## Finding the right maximum zone-centre phonon frequency without LO shift among crystals of four elements

We have 13 crystals of four elements to choose from. We want one with a maximum zone-centre phonon frequency without LO shift of 234 cm⁻¹, give or take 20 cm⁻¹. Each candidate is calculated in turn with PET-OMAD-S in UPET.

From earlier calculations, each candidate has a known mean nearest-neighbour distance. The table collects them.

| candidate | structure | mean nearest-neighbour distance (Å) |
|---|---|---|
| Cd7HgTe2Se6 | Amm2 | 2.6574 |
| Hf2TaVC2 | Cm | 2.1443 |
| Cu4TeSeS2 | R3m | 2.2741 |
| Sc2GaIn2N5 | R-3m | 2.2349 |
| Ca2YInTe5 | P2_1 | 2.9486 |
| ZrTiMoN3 | I4mm | 2.1064 |
| AlSbAsP | P3m1 | 2.4882 |
| Ga4InBN6 | Cm | 1.8323 |
| Ge3TeSeS | Cm | 2.6087 |
| Ga6Sb3AsP2 | Pmm2 | 2.4914 |
| ZrHf2TiSi4 | Pmm2 | 2.6695 |
| ZnInPS | R3m | 2.3932 |
| ZrAgTeSe | R3m | 2.7955 |

Earlier results give us a rule of thumb for crystals of four elements. When the mean nearest-neighbour distance is larger, the maximum zone-centre phonon frequency without LO shift is mostly lower. This guides which candidate we try.

We begin with Ca2YInTe5 and get 212 cm⁻¹. Too low. The next candidate should have a smaller mean nearest-neighbour distance. We choose ZrAgTeSe, whose mean nearest-neighbour distance is 2.7955 Å, and get 232 cm⁻¹. That is close enough to 234 cm⁻¹. This crystal is the one we wanted.